Sought: a crystal among 12 crystals that contain boron whose minimum direct gap is 1.104 eV, within 0.100 eV. The minimum direct gap is obtained with PBEsol+D3 in SIESTA, for one candidate at a time. The following table lists the candidates together with their mean nearest-neighbour distance, taken from earlier calculations.

```
candidate         mean nearest-neighbour distance (Å)
Al2BP3 (P3m1)                                  2.1697
BaB2S4 (Cc)                                    2.0425
Al3BAs4 (P-43m)                                2.2652
MgB2I8 (P-3m1)                                 2.3074
MgB2Br8 (P-3m1)                                2.0812
BN (zinc blende)                               1.5648
AlIn2BN4 (I-4)                                 1.7842
B4Sb3As (I-42m)                                2.1631
GaBP2 (P3m1)                                   2.0810
AlBN2 (P-4m2)                                  1.6926
Ga3BAs4 (P-43m)                                2.2558
SiBPN4 (R3)                                    1.5029
```

Earlier results for crystals that contain boron show that those with a larger mean nearest-neighbour distance mostly have a smaller minimum direct gap. This was used to guide the choice of candidates.

AlIn2BN4 is calculated first. A minimum direct gap of 1.638 eV is obtained. A crystal with a larger mean nearest-neighbour distance is required, as the last value is too high. GaBP2, whose mean nearest-neighbour distance is 2.0810 Å, yields 1.064 eV. The target of 1.104 eV is matched within the tolerance by this crystal, and the search was closed after two runs.